# Finding the biaxial strain in the (001) plane at which TiPt3Si4 (Pm) reaches a target mean nearest-neighbour distance

The question is at which biaxial strain in the (001) plane the mean nearest-neighbour distance of TiPt3Si4 (Pm) reaches 2.4451 Å, within 0.0007 Å. We answer it with PBEsol calculations in CP2K. Any run has to use one of -2.25, -1.5, -0.75 and 0 %. Settings in between are not available.

Starting from 0 %, we obtain 2.4529 Å. The current value is too high, and stretching a crystal usually moves its atoms apart. So the next run uses -1.5 %. The result is 2.4465 Å. Right direction, too short a step. At -2.25 %, further on, we get 2.4432 Å. The two neighbouring settings -2.25 % and -1.5 % give results on either side of 2.4451 Å, and both are outside the tolerance. -1.5 % is the nearer of the two, with 2.4465 Å. If we connect the two results with a straight line, it meets 2.4451 Å at about -1.82 %.